Here the search is over 13 crystals of three elements for an effective hole mass of 1.23 mₑ, allowing 0.06 mₑ. The calculations are done one at a time with MGGAC in VASP 6.6.1. All structures used here come from an earlier relaxation with HSE06.

Here is the band gap for each candidate, taken from earlier calculations:

| candidate | structure | band gap (eV) |
|---|---|---|
| LaAlO3 | R-3c | 4.679 |
| Ge2Bi2S5 | Cm | 1.084 |
| Ca2HfO4 | I4/mmm | 4.359 |
| ScInS2 | P6_3/mmc | 0.753 |
| Ca2SnO4 | I4/mmm | 4.189 |
| Si5SnN8 | Pm | 4.036 |
| Nb2MoO8 | Cmm2 | 1.857 |
| SrPbO2 | P-3m1 | 1.002 |
| Ca2ZrO4 | I4/mmm | 3.901 |
| YTaO4 | P2/c | 4.804 |
| Ge2Bi2Se5 | Cm | 0.812 |
| Ca2PbO4 | I4/mmm | 2.550 |
| SrCaO2 | P-3m1 | 3.729 |

Earlier results show that, for crystals of three elements, those with a larger band gap mostly have a larger effective hole mass. The choice of candidates follows this.

1. First up is LaAlO3, and its effective hole mass is 1.64 mₑ.
2. The value is above the target. A crystal with a smaller band gap is needed, so I took SrCaO2 (band gap of 3.729 eV), and it gives 0.92 mₑ.
3. From a straight line through the two most recent results, the target should sit at a band gap of about 4.138 eV. The best match left is Ca2SnO4 at 4.189 eV, giving 1.32 mₑ.
4. Fitting a straight line to the last two results suggests a band gap of about 4.085 eV. Among the remaining candidates, Si5SnN8 (4.036 eV) is nearest, and it gives 1.21 mₑ.

With this result the crystal counts as a match for 1.23 mₑ, and no further candidates need to be checked.